The aim is to find, among 12 crystals that contain tellurium, a crystal whose effective hole mass equals 1.108 mₑ to within 0.010 mₑ. Candidates are evaluated successively by r2SCAN calculations with the unnamed code. Earlier calculations provide the minimum direct gap for every candidate, as summarised in the following table.

```
candidate     structure  minimum direct gap (eV)
MgZn2Te3           Imm2                    2.117
Mg2GaAgTe4        I-42m                    1.730
Zn3Te2S            P3m1                    0.862
MgZn2Hg2Te5       I-4m2                    0.733
MgCd4Te4S            Cm                    1.353
MgZnHgTe3          P3m1                    0.760
Zn2TeSe             R3m                    1.038
Mg2Zn3Te3Se2        R3m                    1.202
Te6Br2O11          Cmcm                    3.031
Ga2GeTe           I-42d                    0.690
ZnAg2GeTe4          I-4                    0.410
ZnCd4Te4Se          R3m                    0.880
```

Earlier results for crystals that contain tellurium show that those with a larger minimum direct gap mostly also have a larger effective hole mass. This tendency guides the choice of candidates.

1. We begin with Mg2GaAgTe4, for which the effective hole mass comes out as 0.394 mₑ.
2. The value lies below the target. The next candidate, Te6Br2O11, has a larger minimum direct gap of 3.031 eV and gives 1.111 mₑ.

This identifies the crystal sought, and no further candidates need to be examined.